For Ni4SiGe3 (Pm), the question is which biaxial strain in the (010) plane gives a volume per atom of 13.467 Å³ within 0.008 Å³. Each run is a PBE calculation in VASP 6.6.1. The entries for this crystal cover 0, +1, +2 and +3 % and no other settings.

A first calculation at 0 % yields 13.366 Å³.
So far the value is too low. It is known that stretching a crystal usually gives it more volume. Accordingly +1 % is tried next and yields 13.468 Å³.
This value is close enough to 13.467 Å³, so no further runs are needed. Total: two runs.